At what biaxial strain in the (001) plane does the band gap of GeSnSeS (P2_1/m) come to 1.77 eV, within 0.03 eV? To find out, calculations were run with B3LYP in PySCF 2.15.1. The crystal structures were relaxed beforehand with a different method, r2SCAN+rVV10. Calculations are available only at the settings -2, -1, 0, +1 and +2 %.

A first calculation at 0 % gives a value of 1.98 eV. The first result exceeds the target. To learn which way the value changes, a second run is made at +1 %, and it yields 2.08 eV.

A linear estimate from the last two results places the target near -2.1 %. The closest setting that can be used is -2 %, and it yields 1.50 eV. From the last two runs, a linear estimate puts the target at roughly -0.6 %. At -1 %, the nearest setting available, the result is 1.76 eV. Since this value is within the tolerance of the target value, no further runs are needed.